## Selection of a crystal from crystals of two elements by its electron mean free path at 300 K

A crystal with an electron mean free path at 300 K of 7.53 nm, to within 0.60 nm, is to be found among 12 crystals of two elements. Each candidate is calculated in turn with PBEsol in the unnamed code. The following table lists the candidates together with their Drude plasma energy, taken from earlier calculations.

| candidate | structure | Drude plasma energy (eV) |
|---|---|---|
| Al3Cu | Cmmm | 9.664 |
| Pd5Mo | P-62m | 3.107 |
| InAg5 | R32 | 7.402 |
| Cu2Ru | Immm | 6.351 |
| MgPd3 | I4/mmm | 3.657 |
| OsB2 | P6_3/mmc | 3.879 |
| MoP2 | C2/m | 2.547 |
| Ni2Si | I4/mmm | 6.661 |
| Ta2Si | I4/mcm | 3.371 |
| AlCu | R-3m | 8.316 |
| TaSb2 | I4/mcm | 4.346 |
| CuSn2 | fluorite | 8.823 |

In the earlier results for crystals of two elements, the electron mean free path at 300 K was mostly longer for crystals whose Drude plasma energy is higher. This trend guided the order in which candidates were examined.

The search begins with InAg5, which gives 25.53 nm. With the result too high, MoP2 is taken next, as its Drude plasma energy of 2.547 eV is lower. It gives 7.64 nm. The target 7.53 nm is thereby met, so this crystal was taken as the one looked for.